The task is to find which of 10 crystals of space group P-31m has a band gap of 3.5 eV, within 0.3 eV. The band gap is calculated for one candidate at a time with G0W0@PBE in VASP. Before these calculations, all structures had been relaxed with PBE.

For all candidates, the mean atomic mass is known beforehand:

| candidate | mean atomic mass (u) |
|---|---|
| CdAs2O6 | 40 |
| PbAs2O6 | 50 |
| Li2HfF6 | 34 |
| PbSb2O6 | 61 |
| BaSb2O6 | 53 |
| CaAs2O6 | 32 |
| Li2SnF6 | 27 |
| SrAs2O6 | 37 |
| Li2ZrF6 | 24 |
| HgAs2O6 | 50 |

Among crystals of space group P-31m, a higher mean atomic mass mostly goes with a smaller band gap, according to earlier results. This guides the choice of candidates.

The first run, for HgAs2O6, yields a band gap of 1.9 eV. Too low. The next candidate, CdAs2O6, has a lower mean atomic mass of 40 u and gives 3.6 eV. This crystal is the one that was looked for, and the search ends after two runs.